I looked for the biaxial strain in the (100) plane that gives SiGe3 (P-4m2) a maximum zone-centre phonon frequency without LO shift of 405.81 cm⁻¹, allowing 2.00 cm⁻¹ either way. The calculations use PET-MAD-S 1.6 in UPET 0.3.1. The available runs cover -3, -2, -1 and 0 % and nothing in between.

Starting at 0 %, I obtain 388.54 cm⁻¹.

My first run used a setting at one end of the available range, and the value came out too low. That left only the settings on one side. I ran -2 % next, and it gave 409.98 cm⁻¹.

The runs at -2 % and 0 % bracket the target. Next is -1 %, between the two: 399.56 cm⁻¹.

I found no setting that works. -2 % and -1 % are neighbouring settings, and the target of 405.81 cm⁻¹ lies between their results, but neither result is within the tolerance. The closer one is -2 %, at 409.98 cm⁻¹. A straight line between the two results reaches the target at about -1.6 %.